# Tuning the volume per atom of TaSe2 (R-3m) by biaxial strain in the (0001) plane

We want the biaxial strain in the (0001) plane at which TaSe2 (R-3m) has a volume per atom of 22.339 Å³, to within 0.060 Å³. To find it we run r2SCAN+D3(BJ) in GPAW at several settings. Calculations can be done at -1.6, -0.8, 0, +0.8 and +1.6 %, and at no other setting.

Our first setting is +0.8 %. It gives 22.592 Å³. The current result is too high. It helps to recall that stretching a crystal usually gives it more volume. Following that, we moved to -0.8 %, with a result of 22.031 Å³. The linear estimate from the two latest results is about +0.08 %. At 0 %, the nearest available setting, the result is 22.312 Å³. This is within the tolerance, and the search is complete after three runs.